YScO3 (P3m1): finding the strain along [1-100] under uniaxial stress that gives the wanted volume per atom

Using PBEsol in VASP 6.6.1, I searched for the strain along [1-100] under uniaxial stress at which YScO3 (P3m1) has a volume per atom of 12.114 Å³, within 0.003 Å³. Keep in mind that calculations could only be done for -3, -2, -1 and 0 %.

The first run, at −1 %, gives 12.120 Å³.

Since the value is too high and a single point gives no direction, I tried −3 % next, which gives 12.201 Å³.

That step went the wrong way, so the next run is at 0 %, on the other side. It gives 12.105 Å³.

The search ends without a match. Results for −1 % and 0 % bracket 12.114 Å³, yet both miss the tolerance. Of the two, −1 % is closer (12.120 Å³). A linear estimate puts the target at about −0.6 %.